Search over pressure for a target mean nearest-neighbour distance of BaAl2SnO6 (R32)

It is to be determined at which pressure the mean nearest-neighbour distance of BaAl2SnO6 (R32) is 1.9761 Å, with a tolerance of 0.0004 Å. Rigid-ion Morse calculations in LAMMPS 22 Jul 2025 are used for this. Runs are possible at 0, 1.5, 3, 4.5 and 6 GPa and at no other settings.

A first run was made at 4.5 GPa, giving 1.9739 Å.

With the value so far being too low, the search is moved towards 1.5 GPa, because pressure usually brings the atoms closer together. This run gives 1.9780 Å.

A straight line through the last two runs reaches the target at about 2.9 GPa. The nearest available setting, 3 GPa, was run next and gave 1.9760 Å.

The result lies within the tolerance of the target, and no further runs are made. In total, three runs were required.

A summary of all runs is given below, arranged in the order of their execution.

```
pressure (GPa)  mean nearest-neighbour distance (Å)
4.5                                          1.9739
1.5                                          1.9780
3                                            1.9760
```